Matching a target minimum direct gap within a set of crystals that contain silicon

Among 16 crystals that contain silicon, we look for a minimum direct gap of 4.42 eV. A deviation of up to 0.20 eV is accepted. Candidates are calculated one by one with optB88-vdW, using SIESTA. The structures used here come from an earlier relaxation with r2SCAN.

Known in advance: the mean atomic mass of each candidate. Here it is:

| candidate | structure | mean atomic mass (u) |
|---|---|---|
| Sc2Si2O7 | Fd-3m | 23.5 |
| SiGeSn2O8 | I-4 | 38.8 |
| Ti2SiGeO8 | I-4 | 27.0 |
| Si2GeSnO8 | P3 | 31.3 |
| ZrSi2GeO8 | P3 | 29.0 |
| Si5GeN8 | I-4 | 23.2 |
| FeSi | P2_13 | 42.0 |
| HfSi2GeO8 | P3 | 36.3 |
| TiSi2GeO8 | P3 | 25.4 |
| Hf2SiGeO8 | I-4 | 48.8 |
| CdSi2SnO6 | C2/c | 38.3 |
| Al2Si2O7 | Fd-3m | 20.2 |
| SiO2 | P1 | 20.0 |
| BaSi2 | Pnma | 64.5 |
| SiGe | zinc blende | 50.4 |
| Zr2SiGeO8 | I-4 | 34.3 |

Among crystals that contain silicon, earlier results link mean atomic mass and minimum direct gap: those with a higher mean atomic mass mostly have a smaller minimum direct gap. This helps us pick. We calculate FeSi first. It gives 0.17 eV. Too low. We move to a lower mean atomic mass and pick SiO2, whose mean atomic mass is 20.0 u. This gives 6.24 eV. A straight line through the last two results puts the target at a mean atomic mass of about 26.6 u. Of the remaining candidates, Ti2SiGeO8 comes nearest (27.0 u). It gives 2.61 eV. From a straight line through the two most recent points, a mean atomic mass of about 23.5 u is expected to meet the target. Among those left, Sc2Si2O7 (23.5 u) is nearest, and its result is 3.85 eV. A straight line through the last two results reaches the target at a mean atomic mass near 21.9 u. The closest candidate still left is Si5GeN8 (23.2 u), which gives 3.94 eV. Since the result is too low, we choose a crystal with a lower mean atomic mass. This is Al2Si2O7, at 20.2 u. Its result is 4.51 eV. This is the crystal we wanted. It took six runs.